### Matching a wanted change in volume per atom within bismuth-doped crystals

Out of 10 bismuth-doped crystals, which has a change in volume per atom of 4.211 %, within 0.100 %? I computed candidates one after another with PBE in Quantum ESPRESSO.

Previous calculations provide the distance to the site's neighbours for each candidate, listed below.

| candidate | crystal structure | defect | mean distance to neighbours (Å) |
|---|---|---|---|
| Hf3TiO8 | I-42m | Bi-doped, cell of 24 atoms | 2.3486 |
| PbTe | rock salt | Bi-doped, cell of 32 atoms | 3.2360 |
| Si8GeSn | R3m | Bi-doped, cell of 40 atoms | 2.6624 |
| MgGeN2 | P3m1 | Bi-doped, −0.5% biaxial strain in the (0001) plane, cell of 36 atoms | 2.0833 |
| Si5Ge | P-3m1 | Bi-doped, cell of 36 atoms | 2.6596 |
| LaZnPO | P4/nmm | Bi-doped, −2.4% biaxial strain in the (001) plane, cell of 32 atoms | 2.8350 |
| Si2GeO6 | C2 | Bi-doped, cell of 36 atoms | 2.1091 |
| Ge3N4 | P6_3/m | Bi-doped, cell of 28 atoms | 2.1590 |
| SnP | P-3m1 | Bi-doped, cell of 36 atoms | 2.7634 |
| Cd2HgTe2S | P3m1 | Bi-doped, cell of 24 atoms | 2.8650 |

For bismuth-doped crystals, previous calculations show distance to the site's neighbours and change in volume per atom mostly moving in opposite directions: a larger distance to the site's neighbours, a smaller change in volume per atom. The choice follows from that. The first candidate is Bi-doped PbTe, with a change in volume per atom of -0.179 %. As the value fell short of the target, Bi-doped Ge3N4, whose distance to the site's neighbours is smaller at 2.1590 Å, was calculated next and gave 4.235 %. So this one matches 4.211 %, and the search ends here.